Which of 14 crystals that contain mercury has a shear modulus of 29 GPa, within 1 GPa? I calculate the shear modulus with Stillinger-Weber in LAMMPS, one candidate at a time. The table below lists the mean nearest-neighbour distance of each candidate, taken from earlier calculations.

| candidate | structure | mean nearest-neighbour distance (Å) |
|---|---|---|
| Hg8Te6SeS | Amm2 | 2.67 |
| Hg2SeS | Pmc2_1 | 2.56 |
| Zn2HgTe3 | P3m1 | 2.66 |
| Hg5Te2Se3 | R3m | 2.67 |
| CdHg2SeS2 | Cmc2_1 | 2.55 |
| HgCdSe2 | P6_3mc | 2.62 |
| ZnHg3SeS3 | Pm | 2.46 |
| Cd2HgTeSeS | C2 | 2.62 |
| Cd3HgTe3S | P3m1 | 2.69 |
| Zn5HgSe2S4 | P3m1 | 2.38 |
| HgSe | wurtzite | 2.63 |
| Cd3HgTe2Se2 | Pm | 2.67 |
| Zn2Hg4Te3S3 | Pm | 2.53 |
| ZnCdHgSe3 | Cm | 2.52 |

For crystals that contain mercury, a larger mean nearest-neighbour distance has mostly gone with a lower shear modulus in earlier results, and this guides my choice. The first candidate is Zn2Hg4Te3S3, and its shear modulus comes out as 20 GPa. Since the value is too low, I move to Zn5HgSe2S4, whose mean nearest-neighbour distance is smaller at 2.38 Å. The result is 29 GPa. This is the crystal I was after, which ends the search.